# Worked example: searching crystals of three elements for a target maximum zone-centre phonon frequency without LO shift

Here is a search problem. Which of these 13 crystals of three elements has a maximum zone-centre phonon frequency without LO shift of 818 cm⁻¹ to within 20 cm⁻¹? We answer it with UPET at the PET-MAD-S 1.6 level, one candidate after another.

The table below lists the mean nearest-neighbour distance of each candidate, known from earlier calculations.

```json
[
  {"candidate": "Al7Sb5As2 (R3m)", "mean nearest-neighbour distance (Å)": 2.5831},
  {"candidate": "Hf3Si3P8 (Imm2)", "mean nearest-neighbour distance (Å)": 2.3453},
  {"candidate": "CdHgS2 (P-4m2)", "mean nearest-neighbour distance (Å)": 2.5528},
  {"candidate": "HfPtSi2 (Pmc2_1)", "mean nearest-neighbour distance (Å)": 2.5397},
  {"candidate": "Al2GaP3 (Imm2)", "mean nearest-neighbour distance (Å)": 2.3667},
  {"candidate": "NaAuSe (P4/nmm)", "mean nearest-neighbour distance (Å)": 2.9122},
  {"candidate": "BaSrF4 (P4/mmm)", "mean nearest-neighbour distance (Å)": 2.5607},
  {"candidate": "Ga2MoB2 (Imm2)", "mean nearest-neighbour distance (Å)": 2.0306},
  {"candidate": "Mo2AsP (P-6m2)", "mean nearest-neighbour distance (Å)": 2.4785},
  {"candidate": "RbInTe2 (I4/mcm)", "mean nearest-neighbour distance (Å)": 3.0599},
  {"candidate": "LiLaGa3 (I-4m2)", "mean nearest-neighbour distance (Å)": 2.6820},
  {"candidate": "CdGeB4 (Pmmm)", "mean nearest-neighbour distance (Å)": 2.0640},
  {"candidate": "Hf4SiC3 (P6_3/mmc)", "mean nearest-neighbour distance (Å)": 2.3347}
]
```

Among crystals of three elements, a larger mean nearest-neighbour distance has mostly gone with a lower maximum zone-centre phonon frequency without LO shift in earlier results, which tells us where to look.

The first candidate is CdHgS2. Its maximum zone-centre phonon frequency without LO shift comes out as 273 cm⁻¹. Being below the target, the result points to a smaller mean nearest-neighbour distance. For Ga2MoB2 (mean nearest-neighbour distance 2.0306 Å), the calculation gave 807 cm⁻¹. The result is close enough, so the search can stop here with this crystal.